For Si3SnO8 (R3m), we look for the pressure at which the volume per atom comes to 18.4 Å³ within 0.1 Å³. All runs use rigid-ion Morse and are done in LAMMPS. Runs can be done at 0, 2.5, 5 and 7.5 GPa, but not at any setting in between or beyond.

The search begins at 5 GPa, with a result of 18.8 Å³.

Physics helps here: pressure lowers the volume per atom. As the current value is too high, we move to 7.5 GPa. The result is 18.5 Å³.

The run at 7.5 GPa gives 18.5 Å³, which meets the target, so we stop after two runs.